Controlling the density of WMoO6 (Amm2) with the biaxial strain in the (001) plane: a worked exercise

Our target is a density of 5.496 g/cm³ for WMoO6 (Amm2), with a tolerance of 0.010 g/cm³. The quantity to vary is the biaxial strain in the (001) plane. Calculations are done with PBE in Quantum ESPRESSO 7.5. The calculations are limited to the settings -2, -1, 0, +1 and +2 %.

The first run is at +2 %. It gives 5.281 g/cm³. We have a value that is too low. It is known that stretching a crystal usually lowers its density. That points the search toward +1 %. With +1 % we obtain 5.339 g/cm³. From the last two points, a straight line predicts the target at roughly −1.7 %. We choose −2 %, which is closest. The result is 5.497 g/cm³. The tolerance is met. The search took three runs.